Which of 12 crystals that contain nickel has a volume per atom of 22.169 Å³, within 0.500 Å³? To answer this, candidates are calculated one after another with PET-OMat-S in UPET 0.3.1.

The mean atomic mass is already known for each candidate and is listed in the table below.

```
candidate          mean atomic mass (u)
Fe7NiB4 (Cmm2)                       41
In2NiSn (Heusler)                   102
Ti4NiPt3Ge4 (R3m)                    94
NbCo4Ni3Si4 (Pm)                     51
Co2NiRh (Pmm2)                       70
Fe3NiPdPt (Amm2)                     88
NiSnSb2 (R3m)                       105
MnNi5PtRu (Immm)                     81
LiNiAsO4 (I-4)                       29
Fe2Co2Ni3 (I4mm)                     58
CoNiCu (C2/m)                        60
FeCoNi6B4 (Amm2)                     43
```

Earlier results for crystals that contain nickel show that those with a higher mean atomic mass mostly have a larger volume per atom. This was used to guide the choice of the next candidate.

Fe3NiPdPt is calculated first, with a result of 13.002 Å³.

The value lies below the target. The next candidate, NiSnSb2, has a higher mean atomic mass of 105 u and gives 28.819 Å³.

This is too high, so a crystal with a lower mean atomic mass is next: Ti4NiPt3Ge4, whose mean atomic mass is 94 u. It gives 17.258 Å³.

The last two results give a linear estimate of about 99 u for the mean atomic mass. Among the candidates left, In2NiSn is closest with 102 u, and its result is 21.974 Å³.

This crystal is therefore the one the search was looking for.